Search over strain along [001] under uniaxial stress for Cr2Fe2C (P4/mmm). Target uniaxial stress: −7.9 GPa ± 0.7 GPa. Method MACE-MPA-0, program MACE 0.3.16. Only -2, -1, +1 and +2 % are open for calculation.

Starting at +2 %: 6.9 GPa. As more stretching needs more tensile stress, a value that is too high calls for a step toward +1 %. That run gives 3.6 GPa.

The last two runs put the target at about −2.5 % on a straight line. The closest setting, −2 %, gives −7.7 GPa. This result is close enough to −7.9 GPa, and the search ends.

The table gives all runs described here, in chronological order.

| strain (%) | uniaxial stress (GPa) |
|---|---|
| 2 | 6.9 |
| 1 | 3.6 |
| −2 | −7.7 |